We want to find the uniaxial strain along z at which MgO (rock salt) has a shortest interatomic distance of 2.092 Å, within 0.002 Å. The runs are done with r2SCAN, using the unnamed plane-wave code. It is worth stating the constraint explicitly: the only settings available for runs are -1.5, -1, -0.5 and 0 %.

At 0 %, the starting point, the result is 2.102 Å. The value so far is too high. Since stretching a crystal usually moves its atoms apart, the next setting should lie on the side this indicates, and so we take -1 %, which gives 2.081 Å. If we draw a straight line through the last two points, it meets the target near -0.48 %. We take -0.5 %, the closest setting we have, and obtain 2.092 Å. That lies within the tolerance of the target, so the search ends here.